### Tuning the transverse speed of sound of Rh (fcc) by pressure

Calculations with PET-OMAD-S, run in UPET 0.3.1, were set up to find the pressure at which the transverse speed of sound of Rh (fcc) reached 3.946 km/s, give or take 0.020 km/s. Only a fixed set of settings was available for the simulations: 0, 5, 10, 15 and 20 GPa.

The first run, at 0 GPa, gave 3.745 km/s.
The first run had used the setting at one end of the range, and its value came out too low. That left only settings on one side, so the next run used 10 GPa, which gave 3.945 km/s.
That settled it. The result lay within the tolerance, and two runs had been enough.